# Finding the strain along [1-100] under uniaxial stress that gives LiAlO2 (R-3m) the wanted maximum zone-centre phonon frequency without LO shift

For LiAlO2 (R-3m) we search for the strain along [1-100] under uniaxial stress that gives a maximum zone-centre phonon frequency without LO shift of 713.7 cm⁻¹ within 0.6 cm⁻¹. Each run is a vdW-DF-C09 calculation in SIESTA. Calculations can be done at 0, +0.8, +1.6 and +2.4 %, and at no other setting.

A first calculation at 0 % yields 723.0 cm⁻¹. The first run sat at one end of the available range and came out too high, so only settings on one side remain. The next run uses +1.6 % and gives 715.2 cm⁻¹. Since the last step fell short, the next setting is +2.4 %, beyond it. It yields 712.4 cm⁻¹. Between the neighbouring settings +1.6 % and +2.4 % the result passes through 713.7 cm⁻¹, but neither run lands within the tolerance. The nearest is +2.4 % with 712.4 cm⁻¹. A straight line between the two results puts the crossing at about +2.03 %. No setting is found.